### The pressure at which Re (hcp) reaches a chosen volume per atom

The question is which pressure gives Re (hcp) a volume per atom of 14.590 Å³, to within 0.020 Å³, and it is answered by rev-vdW-DF2 calculations in CP2K. Here the available settings are 0, 2.5, 5, 7.5 and 10 GPa, and results exist for no others.

At 10 GPa, the first run gives a value of 14.412 Å³.

The result up to now is too low. It is known that pressure lowers the volume per atom, so the setting should be changed in that sense, and we therefore try 5 GPa, obtaining 14.589 Å³. That is close enough to the target, and the search is complete after two runs.